Using VASP with r2SCAN+D3(BJ), the elastic constant C44 is calculated for one of 11 crystals that contain indium after another, until one comes within 1.0 GPa of 99.9 GPa. Here are the candidates together with their volume per atom, as found in earlier calculations.

```
candidate         volume per atom (Å³)
GaInS2 (R3m)                      23.9
GaInS2 (P-6m2)                    23.9
AlInTe2 (P-6m2)                   33.6
GaInAs2 (P3m1)                    25.2
AlIn3N4 (P-43m)                   14.0
In2TeSe (P6_3mc)                  32.8
InGeTe3 (P-31m)                   31.9
GaInSe2 (P-6m2)                   27.0
AlGaInSb3 (P3m1)                  30.7
In2AsP (P-4m2)                    26.7
InSb (wurtzite)                   34.7
```

For crystals that contain indium, earlier results point to a simple pattern: the volume per atom and the elastic constant C44 tend to move in opposite directions. A larger volume per atom mostly means a lower elastic constant C44, and the choice follows from that.

The first candidate is AlInTe2, and its elastic constant C44 comes out as 8.0 GPa. Too low. Moving to a smaller volume per atom, the next choice is AlIn3N4 (14.0 Å³), which yields 100.5 GPa. This is the crystal that was being looked for, so the search ends here.